**Screening tantalum-doped crystals that contain oxygen for a target substitution energy**

The question was which of these 12 tantalum-doped crystals that contain oxygen has a substitution energy of 2.668 eV, give or take 0.200 eV. I ran the candidates one by one with PBEsol in VASP. The table lists the change in volume per atom of every candidate. These values come from earlier calculations.

| candidate | crystal structure | defect | change in volume (%) |
|---|---|---|---|
| ZrHfO4 | Pban | Ta-doped, cell of 24 atoms | -1.0 |
| BaSrHfTiO6 | I-4 | Ta-doped, cell of 40 atoms | 1.3 |
| HfWO5 | Pmma | Ta-doped, cell of 28 atoms | 1.4 |
| Ba2HfO4 | I4/mmm | Ta-doped, cell of 35 atoms | -0.7 |
| Zr3GeO8 | I-42m | Ta-doped, cell of 24 atoms | -0.6 |
| HfTi3O8 | Immm | Ta-doped, cell of 36 atoms | 1.3 |
| ZrNbO4 | P-4m2 | Ta-doped, cell of 24 atoms | -0.4 |
| Sr2ZrTiO6 | I4/m | Ta-doped, cell of 40 atoms | -0.6 |
| WO3 | P4/nmm | Ta-doped, −1% biaxial strain in the (001) plane, cell of 32 atoms | 0.3 |
| NbAlO4 | C2/m | Ta-doped, cell of 36 atoms | 0.1 |
| Ba2ZnWO6 | Fm-3m | Ta-doped, cell of 40 atoms | 0.2 |
| Ti3WO8 | Cmmm | Ta-doped, cell of 24 atoms | 1.7 |

Among tantalum-doped crystals that contain oxygen, a larger change in volume per atom mostly goes with a lower substitution energy. That guides the choice here.

I started with Ta-doped NbAlO4, which gave -0.451 eV. The result was below the target. So I went to a smaller change in volume per atom and chose Ta-doped ZrHfO4 (-1.0 %). That gave 3.342 eV. A straight line through the two latest results hits the target at a change in volume per atom of about -0.8 %. The best match left is Ta-doped Ba2HfO4, at -0.7 %, and it gave 2.714 eV. This one fits, so I stopped here.